Of 12 crystals that contain zirconium, we looked for one with an elastic constant C11 of 147 GPa to within 10 GPa, calculating the elastic constant C11 with PET-OMat-S in UPET for one candidate at a time.

Each candidate's formation energy, taken from earlier calculations, is given in the table.

| candidate | structure | formation energy (eV/atom) |
|---|---|---|
| ZrCr3CN3 | P3m1 | −0.4403 |
| ZrTi2N3 | I4/mmm | −1.7426 |
| Zr5SnN8 | F-43m | −1.3058 |
| MgZrTlAg | F-43m | −0.0423 |
| ZrMo2N3 | P6_322 | −0.7879 |
| Zr3Hf2Pb | P-6m2 | −0.0280 |
| ZrNi | CsCl type | −0.3607 |
| Zr4VN5 | R-3m | −1.6267 |
| ZrSn3S8 | R-3m | −0.6258 |
| ZrTi2WN4 | P-3m1 | −1.1570 |
| ZrTa2N3 | P-6 | −1.3458 |
| ZrHfNi2Sn2 | R3m | −0.6586 |

The choice was guided by earlier results for crystals that contain zirconium: a higher formation energy mostly went with a lower elastic constant C11. The first candidate was Zr5SnN8, with an elastic constant C11 of 265 GPa. The value exceeded the target, so we moved to a higher formation energy and took ZrMo2N3 (−0.7879 eV/atom), which gave 410 GPa. Against the rule, the result for ZrMo2N3 was further from the target. Factors other than the formation energy played a part, and the search went on. Since the result was too high, we chose Zr3Hf2Pb, with a higher formation energy of −0.0280 eV/atom. It gave 153 GPa. This was the crystal the search had been looking for, found after three runs.